The mean nearest-neighbour distance of In2O3 (R-3c) should come to 1.973 Å, within 0.010 Å. The question is which share of In replaced by Al achieves this. Runs with LDA in VASP are used to find out. Settings are fixed in advance. They are 0, 25, 50, 75 and 100 %, and runs are possible at these only.

The opening run uses 75 %. It yields 1.885 Å.

The value is too low. With only one run, the right direction is unclear. The second run, at 50 %, gives 1.920 Å.

Right direction, too small a step. The search continues at 25 %. It gives 1.979 Å.

The target is met. The search ends here, after three runs.

Interpolation between the runs puts exactly 1.973 Å at about 27.5 %.